Sought: the pressure at which Mg3Sb2 (P-3m1) has a change in volume per atom of -7.453 %, within 0.300 %. Calculations with revTPSS in VASP 6.6.1. Runs are possible only at 1, 2, 3 and 4 GPa.

First run at 1 GPa gives -2.110 %. With the value from the extreme setting too high, the search moves inward to 2 GPa, which gives -4.013 %. By a straight line through the last two runs, the target lies at about 3.8 GPa. Run at 4 GPa, the nearest available: -7.331 %. The search is complete after three runs, as this result lies within tolerance.

The runs described above, in order:

| pressure (GPa) | change in volume (%) |
|---|---|
| 1 | -2.110 |
| 2 | -4.013 |
| 4 | -7.331 |